Calculations with PET-OMat-S, performed in UPET for one candidate at a time, are used to find which of 11 crystals that contain phosphorus has a Debye temperature of 409 K to within 10 K. The mean nearest-neighbour distance of each candidate is known from earlier calculations and is listed below.

| candidate | mean nearest-neighbour distance (Å) |
|---|---|
| MnCrBiP (P3m1) | 2.498 |
| Ti2V2Si4As3P (I4mm) | 2.545 |
| TaNbMoP3 (Amm2) | 2.510 |
| Sn3P4 (P6_3/m) | 2.552 |
| SrTiNi2P2 (R3m) | 2.403 |
| MgVAsP (P-6m2) | 2.519 |
| B6AsP2N3 (P31m) | 1.711 |
| ScCo3P2 (P6/mmm) | 2.354 |
| GaAlP2 (P-4m2) | 2.383 |
| AlIn2Sb2P (P3m1) | 2.620 |
| In4SbAs2P (Pmm2) | 2.658 |

Among crystals that contain phosphorus, a larger mean nearest-neighbour distance has in earlier results mostly gone with a lower Debye temperature, and the selection is guided accordingly. The search begins with B6AsP2N3, which gives 991 K. This is too high, so a crystal with a larger mean nearest-neighbour distance is taken next. The choice is GaAlP2, with a mean nearest-neighbour distance of 2.383 Å, and it gives 470 K. A straight line through the last two results puts the target at a mean nearest-neighbour distance of about 2.462 Å. Of the remaining candidates, MnCrBiP comes closest, at 2.498 Å, and gives 259 K. A linear estimate from the last two results places the target near a mean nearest-neighbour distance of 2.416 Å. The nearest remaining candidate is SrTiNi2P2, with 2.403 Å, which yields 375 K. No untried candidate has a mean nearest-neighbour distance between 2.383 Å and 2.403 Å, which is the range indicated by the results so far and by the rule guiding the search. The search is therefore closed after four runs. The closest result was 375 K, for SrTiNi2P2.